The goal is to find the biaxial strain in the (10-10) plane that brings the Fermi velocity of IrRu (WC type) to 5.481 ×10⁵ m/s, with a tolerance of 0.010 ×10⁵ m/s. Each run is a WC calculation in FLEUR MaX-R8.1. The atomic positions and cell shapes were relaxed with PBEsol first. Keep in mind that runs exist for -1, -0.5, 0, +0.5 and +1 % only.

The first run, at −1 %, gives 5.760 ×10⁵ m/s. With −0.5 %, the next run gives 5.704 ×10⁵ m/s. This is the only direction left, because the first run used the last setting at one end of the range and its value was too high.

A linear estimate based on the last two runs points to about +1.49 %. We take the nearest available setting, +1 %, which gives 5.486 ×10⁵ m/s. This lies within the tolerance of the target, so no further runs are needed.